The aim is a crystal with a density of states near the Fermi level of 1.095 states/eV per atom, within 0.020 states/eV per atom, chosen from 11 crystals that contain titanium. Candidates are calculated one by one with PBEsol in GPAW.

The table below lists the mean nearest-neighbour distance of every candidate, taken from earlier calculations.

| candidate | structure | mean nearest-neighbour distance (Å) |
|---|---|---|
| Ti2C | R-3m | 2.098 |
| TiTaVC3 | I4mm | 2.093 |
| TiNbSi2 | R-3m | 2.524 |
| TiFe3O6 | R3 | 1.928 |
| Ti5Te4 | I4/m | 2.762 |
| Ti3Fe5 | Im-3m | 2.501 |
| Ti3Sn | Cu3Au type | 2.906 |
| TiMoH | Amm2 | 1.913 |
| TiNbV2Si4 | Pmmm | 2.498 |
| HfTiWC | P-6m2 | 2.363 |
| Ti2VSi | P4/mmm | 2.660 |

Among crystals that contain titanium, a larger mean nearest-neighbour distance has mostly gone with a higher density of states near the Fermi level in earlier results, so I let that steer the search.

1. Starting with TiNbSi2, I get 0.594 states/eV per atom.
2. The result is too low. The next candidate should have a larger mean nearest-neighbour distance, so I take Ti3Sn, with 2.906 Å, and obtain 1.361 states/eV per atom.
3. From a linear estimate based on the last two results, the target should lie near a mean nearest-neighbour distance of 2.774 Å. The closest remaining candidate is Ti5Te4 (2.762 Å). It gives 0.736 states/eV per atom.

Let me sum up where the search stands after three runs. Judging by the results and the rule I followed, the mean nearest-neighbour distance I need lies between 2.762 Å and 2.906 Å. No candidate left untried has a mean nearest-neighbour distance in that window. The best I found was 1.361 states/eV per atom, for Ti3Sn.